For LaAs (rock salt) I look for the thickness of a film with (001) faces that brings the work function to 3.26 eV within 0.01 eV. The runs are revPBE calculations done in PySCF. Before these calculations I relaxed the crystal structures with a different method, PBEsol. The available settings are limited to 6.1, 9.2, 12.2 and 15.3 Å. No other settings can be run.

Beginning with 9.2 Å, I get 3.35 eV. This lies too high, but from one point I cannot tell which way the setting should move. A second run at 12.2 Å gives 3.44 eV. That moved away from the target. I go to the other side, to 6.1 Å, and get 3.26 eV. This is within the tolerance, so I stop here.

Below, in order of execution, are all the runs covered in this entry.

```
thickness (Å)  work function (eV)
9.2                          3.35
12.2                         3.44
6.1                          3.26
```